## Adjusting the pressure to obtain a chosen lattice parameter a for CuSiSb2 (P4/mmm)

To find out at which pressure the lattice parameter a of CuSiSb2 (P4/mmm) equals 3.23 Å to within 0.01 Å, a series of PET-OMAD-S calculations was run in UPET 0.3.1. Only the settings 0, 2, 4 and 6 GPa were available for the runs.

The first run, at 4 GPa, gives 3.25 Å. Physics gives a clear hint here: pressure usually shortens the lattice parameters. With the value too high, the next setting to try was 6 GPa, and it produced 3.23 Å. This value is sufficiently close to the target, and so no further runs were needed.